Selecting among point defects in crystals that contain platinum by change in volume per atom

For 11 point defects in crystals that contain platinum, the change in volume per atom is calculated with rev-vdW-DF2 in VASP, candidate by candidate, until one reaches −0.9 % within 0.2 %.

The following table lists the distance to the site's neighbours for each candidate, taken from earlier calculations.

| candidate | crystal structure | defect | mean distance to neighbours (Å) |
|---|---|---|---|
| Pt4Se7S | Pm | 7.14% As | 2.53 |
| HfPt2SnSe8 | P2/m | Fe-doped, cell of 24 atoms | 2.49 |
| PdPtTeS | R3m | P-doped, cell of 28 atoms | 2.34 |
| PtSn2SeS5 | P3m1 | 12.5% Sb | 2.70 |
| Pt3TeSe5 | P3m1 | Al-doped, cell of 36 atoms | 2.59 |
| ZrPtSe2S2 | P3m1 | Br-doped, cell of 24 atoms | 2.80 |
| ZrPt2Se6 | P-3m1 | V-doped, cell of 36 atoms | 2.59 |
| PdPtSe3S | P2_1 | N-doped, cell of 24 atoms | 2.05 |
| PtSiSnC | R3m | 25% As | 2.07 |
| PtGeSb2Te5 | P3m1 | 12.5% Sn | 3.15 |
| Pt3SeS5 | P3m1 | 8.33% Fe | 2.30 |

In point defects in crystals that contain platinum, the change in volume per atom is mostly larger when the distance to the site's neighbours is larger, as earlier results show. The search uses this trend to pick candidates.

1. The first candidate is PtSn2SeS5 with 12.5% Sb, with a change in volume per atom of 0.7 %.
2. With the value too high, Pt4Se7S with 7.14% As follows, with a smaller distance to the site's neighbours of 2.53 Å. It yields −0.9 %.

The value meets the target −0.9 % within the tolerance, so this crystal is the result of the search.